For Sn4TeS7 (P3m1), find the biaxial strain in the (0001) plane that gives a density of 4.643 g/cm³, within 0.008 g/cm³. Method rVV10, program unnamed. Choice of setting is restricted to -1.5, 0, +1.5 and +3 %.

At 0 % the result is 4.577 g/cm³.

Because stretching a crystal usually lowers its density and the current value is too low, -1.5 % is tried next. It gives 4.641 g/cm³.

That meets the target of 4.643 g/cm³ within tolerance after two runs. Search complete.